# Finding the share of Si replaced by C that gives Si2Ge3 (Cm) a target density

At which share of Si replaced by C does the density of Si2Ge3 (Cm) reach 5.2 g/cm³, within 0.1 g/cm³? This is answered here by calculations with PET-OMat-S in UPET 0.3.1. For reference, the available settings are 0, 25, 50, 75 and 100 %, and no others.

We begin at 25 %, which gives 4.4 g/cm³. With the value too low and only one point so far, we add a run at 75 %, which gives 5.3 g/cm³. With this, the target of 5.2 g/cm³ is reached within the tolerance, and no further runs are needed. An interpolation between the runs places an exact value of 5.2 g/cm³ at roughly 69.4 %.